### Searching crystals that contain arsenic for a wanted density

We have 11 crystals that contain arsenic to choose from. We want one with a density of 9.496 g/cm³, give or take 0.300 g/cm³. Each candidate is calculated in turn with PBEsol in VASP 6.6.1. Here is the mean atomic mass of each candidate. These values are already known.

```json
[
  {"candidate": "Al5SbAsP3 (Pm)", "mean atomic mass (u)": 42.45},
  {"candidate": "SnAsF (half-Heusler)", "mean atomic mass (u)": 70.88},
  {"candidate": "Sc2In2As3N (I4/mmm)", "mean atomic mass (u)": 69.79},
  {"candidate": "K4BiAsCl12 (R-3m)", "mean atomic mass (u)": 48.09},
  {"candidate": "AgHgAsS3 (Cc)", "mean atomic mass (u)": 79.93},
  {"candidate": "Ga5AsP4 (Cm)", "mean atomic mass (u)": 54.74},
  {"candidate": "Al5As2P3 (C2)", "mean atomic mass (u)": 37.77},
  {"candidate": "Mg2AsO5 (Pnnm)", "mean atomic mass (u)": 25.44},
  {"candidate": "TaAs2 (I4/mmm)", "mean atomic mass (u)": 110.26},
  {"candidate": "Al2Ga5As5P2 (R3m)", "mean atomic mass (u)": 59.94},
  {"candidate": "WMo4As4P (Cm)", "mean atomic mass (u)": 89.83}
]
```

To choose, we use what earlier results show for crystals that contain arsenic. Those with a higher mean atomic mass mostly have a higher density as well. First candidate: Sc2In2As3N. Its density is 5.965 g/cm³. We are below the target. So we look for a higher mean atomic mass. TaAs2, at 110.26 u, gives 11.197 g/cm³. A straight line through the last two results puts the target at a mean atomic mass of about 97.10 u. Of the crystals left, WMo4As4P comes nearest, at 89.83 u. It gives 9.604 g/cm³. The search is over after three runs: this crystal is the one we were looking for.